## Target effective electron mass among crystals of space group Amm2

Calculations with r2SCAN in VASP 6.6.1 are made one candidate at a time to find which of 10 crystals of space group Amm2 has an effective electron mass of 0.09 mₑ, within 0.02 mₑ.

The table lists the band gap of the candidates, as obtained in earlier calculations.

```json
[
  {"candidate": "Ba2HfTiO6", "band gap (eV)": 3.132},
  {"candidate": "Ag5PS4Cl2", "band gap (eV)": 1.844},
  {"candidate": "Cs2Y2Hg2Se5S", "band gap (eV)": 1.915},
  {"candidate": "GeSnO3", "band gap (eV)": 1.858},
  {"candidate": "Li4TeSeO8", "band gap (eV)": 3.293},
  {"candidate": "HfSi3C4", "band gap (eV)": 1.276},
  {"candidate": "AlGaIn6Se8", "band gap (eV)": 0.638},
  {"candidate": "KTlPb2I6", "band gap (eV)": 2.678},
  {"candidate": "Al3GaSbAs3", "band gap (eV)": 0.502},
  {"candidate": "AlCd2AgTe4", "band gap (eV)": 0.627}
]
```

Among crystals of space group Amm2, those with a larger band gap have mostly had a larger effective electron mass in earlier results, and the search uses this as a guide. The first candidate is GeSnO3, with a calculated effective electron mass of 0.35 mₑ. Too high. Moving to a smaller band gap, the next candidate is HfSi3C4 (1.276 eV), with a result of 0.41 mₑ. For HfSi3C4, the result departed from the target, in contrast to the expected trend. This shows that the band gap alone does not decide the result. The search continues. With the result too high, the search turns to a smaller band gap. AlGaIn6Se8, with 0.638 eV, gives 0.44 mₑ. Contrary to expectation, AlGaIn6Se8 gave a result further from the target, so the band gap is not the sole determinant. The search proceeds. Since the value exceeds the target, a crystal with a smaller band gap is chosen next. This is Al3GaSbAs3, at 0.502 eV, which gives 0.09 mₑ. This matches the target within the tolerance, so this crystal is the one sought.